The question was at which biaxial strain in the (0001) plane the phonon-limited electron mobility at 300 K in the strained plane of HfSe2 (CdI2 type) reached 49.80 cm²/(V s), within 0.70 cm²/(V s). We answered it with r2SCAN+D3(BJ) calculations in VASP. For the mobility, the bands were fitted to HSE06 in VASP, and the electron–phonon couplings come from a GGA in Quantum ESPRESSO. The answer had to come from runs at -0.75, 0, +0.75 and +1.5 %. Those were the only settings allowed.

First we tried 0 %. That gave 46.46 cm²/(V s). This was too low. With one run only, the direction was unknown. A run at −0.75 % gave 50.05 cm²/(V s).

This lay within the tolerance of the target, so we stopped. An interpolation between the runs placed exactly 49.80 cm²/(V s) at about −0.698 %.